**Finding the strain along [0001] under uniaxial stress that gives CdTe (wurtzite) a set volume per atom**

Target: a volume per atom of 36.457 Å³ for CdTe (wurtzite), within 0.010 Å³. Calculations with optB88-vdW in CP2K search over strain along [0001] under uniaxial stress. The search is limited to runs at -1, -0.5, 0, +0.5 and +1 %.

Starting at +0.5 % gives 36.645 Å³.

It is known that stretching a crystal usually gives it more volume. With the current value too high, the next setting is 0 %, giving 36.571 Å³.

A linear estimate from the last two runs puts the target near −0.77 %. The closest setting, −1 %, yields 36.425 Å³.

One side of the target is at −1 %, the other at 0 %. The run at −0.5 %, between them, gives 36.497 Å³.

The search ends without a match. The target of 36.457 Å³ falls between the results for −1 % and −0.5 %, both outside tolerance. −1 % comes closest with 36.425 Å³, and linear interpolation puts the target at about −0.78 %.